Goal: find the pressure at which the density of NbMoN2 (P-3m1) reaches 8.985 g/cm³, within 0.020 g/cm³. We run WC calculations in SIESTA. The only settings we can calculate are 0, 5, 10 and 15 GPa.

First run at 0 GPa: 8.757 g/cm³. We know that pressure raises the density. With the value too low, the next setting is 10 GPa, and it returns 8.998 g/cm³. This meets the target of 8.985 g/cm³, so no further runs are needed. For exactly 8.985 g/cm³, interpolation between runs suggests about 9.46 GPa.